### A target elastic constant C33 among crystals that contain aluminium

The aim is a crystal with an elastic constant C33 of 339.5 GPa, within 10.0 GPa, chosen from 15 crystals that contain aluminium. Candidates are calculated one by one with r2SCAN in the unnamed plane-wave code. The table below lists the mean nearest-neighbour distance of every candidate, taken from earlier calculations.

```
candidate             mean nearest-neighbour distance (Å)
Al3GaIn2Sb6 (P3m1)                                   2.70
AlGaInN3 (P6_3mc)                                    1.94
AlInAsP (P3m1)                                       2.48
ScAl3O6 (R-3)                                        1.88
Al3As2P (I-4m2)                                      2.42
Al5GaAs6 (P31m)                                      2.46
Al2GaAs2P (P3m1)                                     2.41
Al2SbAs (P-4m2)                                      2.54
AlAgS2 (P3m1)                                        2.41
Sc2Al4FeGe2 (I4/mmm)                                 2.56
Al5Sb4As (I-4)                                       2.57
AlCuIr2 (P3m1)                                       2.59
AlGa3In2N6 (P3m1)                                    1.96
NbAlWC (P-6m2)                                       2.31
LaLuAl2O6 (P-3m1)                                    1.94
```

I rely on a pattern seen earlier for crystals that contain aluminium: those with a larger mean nearest-neighbour distance mostly show a lower elastic constant C33. My first choice is AlGa3In2N6, with a result of 355.3 GPa. The result is too high. The next candidate should have a larger mean nearest-neighbour distance, so I take NbAlWC, with 2.31 Å, and obtain 340.4 GPa. The result lies within the tolerance of the target, which makes this the crystal I wanted.